**Ge2SeS (R-3m): locating a target lattice parameter a as a function of pressure**

This search addresses the pressure at which Ge2SeS (R-3m) attains a lattice parameter a of 3.8536 Å (tolerance 0.0050 Å), using SIESTA at the PBE level. The search was confined to the discrete settings 0, 2, 4 and 6 GPa.

At 0 GPa, a value of 3.9571 Å is obtained. The value obtained so far was too high. Since pressure usually shortens the lattice parameters, the search was moved to 2 GPa, where 3.9199 Å was obtained. A linear estimate from the last two runs places the target near 5.6 GPa, so the closest available setting, 6 GPa, is used next and yields 3.8511 Å. With this value, the target of 3.8536 Å is reached within the tolerance after three runs, and the search was stopped.

Every run is reported in the table below in the order in which it was made.

\begin{tabular}{lr}
\hline
pressure (GPa) & a (Å) \\
\hline
0 & 3.9571 \\
2 & 3.9199 \\
6 & 3.8511 \\
\hline
\end{tabular}